### The biaxial strain in the (100) plane at which Mg2Al3InO8 (Cm) reaches the wanted band gap

For Mg2Al3InO8 (Cm), we want a band gap of 3.046 eV (within 0.010 eV) and ask which biaxial strain in the (100) plane gives it. Calculations with PBEsol in Quantum ESPRESSO 7.5 were used to find out. The calculations could be done at -2.4, -1.6, -0.8 and 0 % only.

The run at 0 % comes out at 2.978 eV. The value from the first run, at the extreme setting, was too low. With only one direction left to go, we moved on to −0.8 %. This run gave 3.050 eV. This meets the target of 3.046 eV within the tolerance, which ends the search. Interpolated from our runs, the setting for exactly 3.046 eV is about −0.756 %.